We look for the biaxial strain in the (001) plane at which SiGe3O8 (Immm) has a mean nearest-neighbour distance of 1.85 Å (to within 0.01 Å), using PBE in Quantum ESPRESSO. Runs can be performed at -3, -2, -1 and 0 %, but not at any intermediate setting.

Our first run is at -1 % and gives 1.83 Å. Given that stretching a crystal usually moves its atoms apart, we step from a result that is too low to 0 %. There we find 1.85 Å. This is within the tolerance, so the search ends here after two runs.